MgSiO3 (Cm): setting the mean nearest-neighbour distance by changing the biaxial strain in the (100) plane

This search looks for the biaxial strain in the (100) plane at which the mean nearest-neighbour distance of MgSiO3 (Cm) comes to 1.750 Å, within 0.001 Å. Each run uses rigid-ion Morse in LAMMPS. Only the values -1.5, -0.75, 0, +0.75 and +1.5 % can be sampled in the calculations.

We start at 0 %. The result is 1.748 Å.

The value so far is too low. We know that stretching a crystal usually moves its atoms apart. The next run therefore used +0.75 %. It gave 1.750 Å. This value is close enough to the target. The search is complete after two runs.